The question is at which pressure the band gap of CdF2 (fluorite) comes to 3.06 eV, within 0.02 eV. It was answered by calculations with PBEsol using the unnamed code. No settings other than -2, -1, 0, 0.9, 2.1, 4.5, 9, 15, 22.5 and 30 GPa can be used in the calculations.

The calculation at 0 GPa, the first of the series, gave 2.94 eV. As the value was too low and the direction of change was not yet known, a second run was made at 9 GPa. It gave 3.19 eV. A straight line through the last two runs reaches the target at about 4.32 GPa. The nearest available setting, 4.5 GPa, gave 3.07 eV. This lies within the tolerance, and the search was ended after three runs.

In the following table, each run is listed in the order of its execution.

```
pressure (GPa)	band gap (eV)
0	2.94
9	3.19
4.5	3.07
```